## Finding the thickness of a hydrogen-capped film with (100) faces that sets the ionisation energy of Si3Sn (Pmn2_1)

The ionisation energy of Si3Sn (Pmn2_1) should come to 4.821 eV, give or take 0.020 eV. We vary the thickness of a hydrogen-capped film with (100) faces and compute the ionisation energy with r2SCAN in VASP. The search is limited to 4, 6, 8.1 and 10.1 Å. Runs at other settings are not possible.

First run: 4 Å, giving 5.189 eV. The first run used an end setting and gave a value that was too high. Only settings on one side remain. The next is 6 Å, which gives 4.943 eV.

That is closer, but not there yet. Going further, to 8.1 Å, gives 4.828 eV. That matches 4.821 eV within the tolerance, and the search is done.